This search asks which pressure gives GaAlAs2 (R3m) a minimum direct gap of 1.01 eV, with a tolerance of 0.01 eV. The answer comes from a series of calculations with SCAN in GPAW 26.7.0. The structures used here were not relaxed with the same method but had been relaxed beforehand with PBE. Only 0, 0.5, 1 and 1.5 GPa are available as settings for the runs, and any answer must be chosen from among them.

A first run at 0 GPa gives us 0.97 eV. Since the first run sat at the edge of the available settings and its value was too low, all remaining candidates lie on one side. Of these, 0.5 GPa comes next, and it gives 1.02 eV. That result is close enough to the target, 1.01 eV, and the search ends after two runs. Between the runs, the value would pass through exactly 1.01 eV at about 0.400 GPa, according to interpolation.